The question here is simple: which biaxial strain in the (0001) plane gives NbTeSe (P3m1) a mean nearest-neighbour distance of 2.6756 Å, to within 0.0008 Å? We answer it step by step with PBE+D3(BJ) calculations in GPAW 26.7.0. Runs are possible at 0, +0.75, +1.5 and +2.25 %, and at no other settings in between or beyond these.

Starting at 0 %, we obtain 2.6700 Å. With the value currently too low, we can use the fact that stretching a crystal usually moves its atoms apart. This points us to +0.75 %, which gives 2.6751 Å. That falls within the tolerance, and the search is complete.